The target is a mean nearest-neighbour distance of 1.865 Å for GeO2 (rutile), with a tolerance of 0.001 Å. The setting to be varied is the shear strain between [001] and [100]. All runs use SOGGA in VASP. Calculations are available only at the following settings: 0, +1.8, +3.6 and +5.4 %.

The first run, at 0 %, gives 1.882 Å. The value from the first run is too high. That run used the outermost setting, so nothing lies further in that direction. We therefore turn to +1.8 %, and obtain 1.873 Å.

A straight line through the last two runs reaches the target at about +3.4 %. The nearest available setting is +3.6 %. It gives 1.865 Å. The result is close enough to 1.865 Å. The search is complete after three runs.